Aim of these runs: find the share of Bi replaced by Sc at which the volume per atom of Bi2SeO2 (I4/mmm) comes to 18.312 Å³ within 0.200 Å³. Method: MACE-MPA-0, program: MACE. The settings available to me are 0, 25, 50, 75 and 100 %, and no others.

At 0 % the first run gives 19.065 Å³.

With the first run at an end of the range and its value too high, only settings on one side remain. I tried 50 % and got 17.358 Å³.

Drawing a straight line through the last two results, I expect the target near 22 %. I run the closest setting, 25 %, and get 18.416 Å³.

That is within the tolerance, so I stop here after three runs.